### The volume per atom of crystals that contain lanthanum: looking for a match

Which of 16 crystals that contain lanthanum has a volume per atom of 38.871 Å³, within 1.000 Å³? We calculate the volume per atom with PET-MAD-S 1.6 in UPET, one candidate at a time. The mean atomic mass of the candidates is already available and is listed here.

\begin{tabular}{lr}
\hline
candidate & mean atomic mass (u) \\
\hline
SrLa (CsCl type) & 113.3 \\
KLaCd4 (F-43m) & 104.6 \\
Cs2LaTlCl6 (Fm-3m) & 82.2 \\
La2Zr2O7 (Fd-3m) & 52.0 \\
LaMg2 (Cmcm) & 62.5 \\
BaLaAuSi3 (Amm2) & 92.9 \\
LaRuSi (P4/nmm) & 89.4 \\
LaYB4C4 (P4/m) & 31.9 \\
LaTiAl4 (P6/mmm) & 49.1 \\
LaCuO2 (R-3m) & 58.6 \\
KLaTe2 (R-3m) & 108.3 \\
LaZn3As2P (P-6m2) & 73.7 \\
LaSc2SbO6 (R32) & 44.7 \\
LaCu5 (P6/mmm) & 76.1 \\
BaLaAl2Ge2 (Pmm2) & 79.2 \\
La2Ru6SiGe3 (P-6m2) & 94.2 \\
\hline
\end{tabular}

When choosing among crystals that contain lanthanum, it helps that a higher mean atomic mass has mostly gone with a larger volume per atom in earlier results for such crystals. We let this guide the search.

The first candidate is LaMg2, and its volume per atom comes out at 28.141 Å³.

We are too low, which points to a crystal with a higher mean atomic mass. With 89.4 u, LaRuSi fits, and it gives 21.520 Å³.

The result for LaRuSi moved away from the target, against the rule of thumb, so mean atomic mass is not all that matters. The search goes on. We are too low, which points to a crystal with a higher mean atomic mass. With 113.3 u, SrLa fits, and it gives 42.019 Å³.

Joining the last two results with a straight line points to a mean atomic mass of about 109.6 u. Among the remaining crystals, KLaTe2 is closest with 108.3 u. It yields 39.042 Å³.

That makes this crystal the one we wanted, and the search is done.